The question was which share of Ge replaced by C gave SiGe (Pm) a mean nearest-neighbour distance of 1.8862 Å, within 0.0300 Å. It was answered with calculations using PET-OMat-S in UPET 0.3.1. Calculations could be carried out only at 0, 33.3, 66.7, 83.3 and 100 %.

The first run, at 0 %, gave 2.4003 Å.

A value that was too high came from the first run, which had used the setting at the end of the range. The search therefore continued with 66.7 % on the only side left, and this run gave 2.0211 Å.

Following a straight line through the last two points, the target was expected at about 90 %. The next run, at 83.3 %, gave 1.8804 Å.

This value was accepted as within the tolerance, which ended the search.